Finding the strain along [110] under uniaxial stress at which the volume per atom of TiCu (P4/nmm) is 13.884 Å³, within 0.008 Å³, took several PBEsol calculations in Quantum ESPRESSO 7.5, which I describe below. Runs are possible only at -1.5, -0.75, 0 and +1.5 %, so that is the set of settings to choose from.

I started at −0.75 % and got 13.753 Å³. Since the value was too low and stretching a crystal usually gives it more volume, the sensible next step was 0 %. It gave 13.803 Å³. From a linear estimate based on the last two runs, the target should lie near +1.21 %, so I went to the nearest available setting, +1.5 %, and got 13.878 Å³. Since this lies within the tolerance, the search was complete after three runs.